Adjusting the pressure until Nb2VSi5Ge (I4mm) has the wanted density

For Nb2VSi5Ge (I4mm), I look for the pressure at which the density comes to 6.009 g/cm³, within 0.020 g/cm³, using PET-OMat-S in UPET 0.3.1. The available runs cover 0, 3, 6 and 9 GPa, with nothing in between.

My first run is at 0 GPa. It gives 5.706 g/cm³. So far the value comes out too low. I choose 6 GPa next because pressure raises the density, and it gives 5.920 g/cm³. Going by a straight line through the last two points, the target lies at about 8.5 GPa. So I take 9 GPa, the nearest setting, which gives 6.017 g/cm³. So 9 GPa does it, with 6.017 g/cm³, after three runs.